### Search over share of Al replaced by Ga for a set lattice parameter c in ScAlO3 (R32)

SevenNet-l3i5 calculations in SevenNet are used to find the share of Al replaced by Ga that gives ScAlO3 (R32) a lattice parameter c of 14.00 Å. A result within 0.02 Å counts as a match. The settings that can be computed are 0, 25, 50, 75 and 100 %.

The search starts at 100 %. The result there is 14.07 Å. The first run sat at the edge of the available settings. It came out too high. Settings on only one side are left to try. The run with 50 % gives 13.89 Å. By a straight line through the last two results, the target lies at about 81 %. 75 % is the nearest setting that can be used. It gives 13.99 Å. That is within the allowed distance from 14.00 Å. The search is complete.

The complete set of runs is tabulated here in sequence.

| share replaced (%) | c (Å) |
|---|---|
| 100 | 14.07 |
| 50 | 13.89 |
| 75 | 13.99 |